Adjusting the thickness of a film with (001) faces to set the surface energy of TiAl (C2/m)

The task here is to find the thickness of a film with (001) faces at which the surface energy of TiAl (C2/m) comes to 2.229 J/m², within 0.010 J/m². We answer it by calculation with PBEsol in Quantum ESPRESSO. Calculations are available only at the following settings: 4.3, 8.6, 13 and 17.3 Å.

A first calculation at 13 Å yields 2.413 J/m².

Since the value is too high and a single run gives no direction, a further run follows at 4.3 Å. It gives 2.236 J/m². That is within the tolerance, and the search stops here.